Here we want to know what biaxial strain in the (001) plane brings the density of Al2AsP (P-4m2) to 3.013 g/cm³, within a tolerance of 0.004 g/cm³. Each step is a calculation with PBEsol using Quantum ESPRESSO. For this question, the allowed settings are -1, 0, +1 and +2 %. A run at any other setting is not possible.

Starting at 0 %, the result is 3.069 g/cm³. So far the value is too high. Since stretching a crystal usually lowers its density, the next setting should lie on the side this points to, so we try +1 %. It gives 3.040 g/cm³. A straight line through the last two runs reaches the target at about +1.9 %. The nearest available setting is +2 %, which gives 3.013 g/cm³. This result is close enough to the target of 3.013 g/cm³, and the search stops here after three runs.